Calculations with PBEsol in GPAW were used to establish the biaxial strain in the (001) plane at which BAsO4 (I-4) attained an in-plane stress of 1.11 GPa, with a tolerance of 0.20 GPa. The grid of settings comprised -3, -1.5, +1.5 and +3 % only.

Starting at -1.5 %, we obtained -0.96 GPa. The value obtained so far was too low. Since more stretching needs more tensile stress, the next run used +3 %, which gave 1.95 GPa. A straight line through the last two runs reached the target at about +1.7 %. The nearest available setting was +1.5 %, which gave 0.97 GPa. The target was met at +1.5 %, where the calculation gave 0.97 GPa.